The task is to find which of 13 oxygen vacancies has a defect formation energy of 5.844 eV, to within 0.200 eV. The defect formation energy is calculated for one candidate at a time with r2SCAN in VASP. For each candidate, the maximum shift of a host atom from previous calculations is tabulated below.

| candidate | crystal structure | defect | max. shift of a host atom (Å) |
|---|---|---|---|
| IrWO6 | P4/mmm | O vacancy (next to 2 Ir), cell of 31 atoms | 0.18 |
| Na2SeO4 | Fddd | O vacancy, cell of 27 atoms | 0.28 |
| Sr2ZrRuO6 | I4/m | O vacancy (6-fold site), cell of 29 atoms | 0.21 |
| Li3AsO4 | Pmn2_1 | O vacancy (site 1 of 3), cell of 31 atoms | 0.30 |
| AgReO4 | I4_1/a | O vacancy, cell of 23 atoms | 1.44 |
| HfTi3O8 | C222 | O vacancy (site 1 of 3), cell of 35 atoms | 0.13 |
| SrCaTi2O6 | I-42m | O vacancy (site 2 of 2), cell of 39 atoms | 0.10 |
| La2Sn2O7 | Fd-3m | O vacancy (next to 4 La), cell of 43 atoms | 0.02 |
| YTaO4 | I-4m2 | O vacancy (next to 2 Ta), cell of 29 atoms | 0.12 |
| Al2SiO5 | Pnma | O vacancy (next to 3 Al), cell of 31 atoms | 0.26 |
| ScBiSO2 | P-6m2 | O vacancy (4-fold site), cell of 29 atoms | 0.12 |
| B2O3 | P3_121 | O vacancy (site 2 of 2), cell of 44 atoms | 0.35 |
| Zr3TiO8 | I-42m | O vacancy (3-fold site), cell of 23 atoms | 0.20 |

For oxygen vacancies, previous results indicate that the defect formation energy is mostly lower where the maximum shift of a host atom is larger. The choice of the next candidate follows this trend.

1. We began with the O vacancy in B2O3, which gives 1.771 eV.
2. The value falls short of the target. We therefore moved to the O vacancy in La2Sn2O7, whose maximum shift of a host atom is smaller at 0.02 Å, and obtained 7.633 eV.
3. The value exceeds the target. We therefore moved to the O vacancy in Li3AsO4, whose maximum shift of a host atom is larger at 0.30 Å, and obtained 3.499 eV.
4. The last two results, joined by a straight line, point to a maximum shift of a host atom of about 0.14 Å. The O vacancy in HfTi3O8, with 0.13 Å, is the closest remaining candidate and gives 5.988 eV.

That identifies the crystal sought. The search is complete after four runs.